Here the search is over 9 crystals that contain oxygen for a band gap of 2.1 eV, allowing 0.1 eV. The calculations are done one at a time with r2SCAN+rVV10 in VASP 6.6.1. All structures used here come from an earlier relaxation with HSE06. Here is the mean atomic mass of every candidate, which is already available.

| candidate | structure | mean atomic mass (u) |
|---|---|---|
| NaFeSb2O6 | R3 | 41.83 |
| Li2O | Pnma | 9.96 |
| WO3 | P6/mmm | 57.96 |
| Ag2HgSiTe3O | Cm | 105.40 |
| BaSr3O4 | Pm-3m | 58.02 |
| ZrO2 | rutile | 41.07 |
| RuPb2BiO6 | Fm-3m | 82.04 |
| NaNbO3 | cubic perovskite | 32.78 |
| Ta3NbO10 | Cm | 56.84 |

Earlier results show that, for crystals that contain oxygen, those with a higher mean atomic mass mostly have a smaller band gap. The choice of candidates follows this.

For the first calculation I took NaFeSb2O6. The result is 1.5 eV. That is too low, so the next candidate should have a lower mean atomic mass: NaNbO3, with 32.78 u. It gives 2.1 eV. So this is the one, and the search ends after two runs.